## Selecting from crystals of space group P-3m1 that contain carbon by formation energy

To find a crystal among 13 crystals of space group P-3m1 that contain carbon with a formation energy of -0.454 eV/atom, within 0.020 eV/atom, the candidates were calculated one by one with PBE, using the unnamed code.

The mean nearest-neighbour distance of each candidate was already known from earlier calculations and is listed below.

```json
[
  {"candidate": "Ta2NbC3", "mean nearest-neighbour distance (Å)": 2.2317},
  {"candidate": "Ta3Al2W3C4", "mean nearest-neighbour distance (Å)": 2.2687},
  {"candidate": "Rb2PtC2", "mean nearest-neighbour distance (Å)": 2.1893},
  {"candidate": "LiHgB2C2", "mean nearest-neighbour distance (Å)": 1.9173},
  {"candidate": "Zr2NbC3", "mean nearest-neighbour distance (Å)": 2.3003},
  {"candidate": "Hf3Al2W3C4", "mean nearest-neighbour distance (Å)": 2.2952},
  {"candidate": "NbW2C3", "mean nearest-neighbour distance (Å)": 2.1889},
  {"candidate": "TiTaAlC", "mean nearest-neighbour distance (Å)": 2.3291},
  {"candidate": "Cs2PtC2", "mean nearest-neighbour distance (Å)": 2.2534},
  {"candidate": "NbV2C3", "mean nearest-neighbour distance (Å)": 2.1227},
  {"candidate": "HfMoCN", "mean nearest-neighbour distance (Å)": 2.2409},
  {"candidate": "K2PtC2", "mean nearest-neighbour distance (Å)": 2.1267},
  {"candidate": "TaNbC", "mean nearest-neighbour distance (Å)": 2.1957}
]
```

Among crystals of space group P-3m1 that contain carbon, earlier results had shown that a larger mean nearest-neighbour distance was mostly accompanied by a lower formation energy. I used this to choose the next candidate. First, TiTaAlC was calculated, with a result of -0.669 eV/atom. The result was too low. A candidate with a smaller mean nearest-neighbour distance was therefore chosen, HfMoCN at 2.2409 Å, and it gave -0.423 eV/atom. Based on a linear estimate from the last two results, the target corresponded to a mean nearest-neighbour distance of about 2.2520 Å. Next came Cs2PtC2, the nearest remaining candidate (2.2534 Å), which gave -0.142 eV/atom. Contrary to the rule of thumb, Cs2PtC2 moved the result away from the target. The mean nearest-neighbour distance evidently did not decide the outcome on its own, and the search went on. As the result lay above the target, Zr2NbC3 was taken next for its larger mean nearest-neighbour distance of 2.3003 Å, and it gave -0.838 eV/atom. A linear estimate from the last two results put the target near a mean nearest-neighbour distance of 2.2744 Å. The closest remaining candidate was Ta3Al2W3C4 (2.2687 Å), which gave -0.271 eV/atom. A straight line through the last two results placed the target at a mean nearest-neighbour distance of about 2.2789 Å. Of the remaining candidates, Hf3Al2W3C4 came nearest, with 2.2952 Å, and gave -0.448 eV/atom. The search therefore ended with this crystal, which came within the tolerance of the target.